**Adjusting the share of P replaced by As to set the maximum zone-centre vibration frequency of AlP (zinc blende)**

This section describes a search: at which share of P replaced by As does the maximum zone-centre vibration frequency of AlP (zinc blende) come to 428.42 cm⁻¹, within 2.00 cm⁻¹? The calculations were done with r2SCAN, using GPAW 26.7.0. We can run the calculation at 0, 25, 50, 75 and 100 %, and at no other setting.

A first run at 100 % yields 393.92 cm⁻¹. Because the first run already sat at the end of the range and came out too low, every remaining setting lies on one side of it. We therefore continued with 50 % and obtained 416.32 cm⁻¹. A linear estimate from the last two runs puts the target near 23 %. We run at 25 %, the closest setting available, and get 427.28 cm⁻¹. With this result inside the tolerance, the search is complete. It took three runs in total.